# Mn2Al (I4/mmm): steering its lattice parameter a with the share of Mn replaced by Re

At which share of Mn replaced by Re does the lattice parameter a of Mn2Al (I4/mmm) reach 4.21 Å, to within 0.01 Å? Calculations with MACE-MPA-0 in MACE 0.3.16 answer the question. The available runs cover 0, 25, 50, 75 and 100 % and nothing in between.

The first run, at 0 %, gives 3.97 Å. With the first run at an extreme setting already falling short, the search can move in one direction only. It continues with 25 % and obtains 4.08 Å. A linear estimate based on the last two runs lands at about 55 %, so the next run uses 50 %, the nearest available setting. It gives 4.11 Å.

Since the last step helped but fell short, the next run is at 75 %, further in the same direction. It returns 4.14 Å. That step went the right way but not far enough, so the next run goes further, to 100 %. It gives 4.21 Å. This lies close enough to the target to end the search.